**The volume per atom of Sc2GaInO6 (P-3m1) as a function of strain along [0001] under uniaxial stress**

The goal is a volume per atom of 12.58 Å³ for Sc2GaInO6 (P-3m1), within 0.01 Å³. We vary the strain along [0001] under uniaxial stress and calculate with SevenNet-l3i5 in SevenNet. Calculations are available only at -1.5, -0.75, 0, +0.75 and +1.5 %.

The first run, at 0 %, gives 12.63 Å³.
Because stretching a crystal usually gives it more volume, a result that is too high points to -0.75 %. That setting gives 12.58 Å³.
The result lies within the tolerance. The search ends after two runs.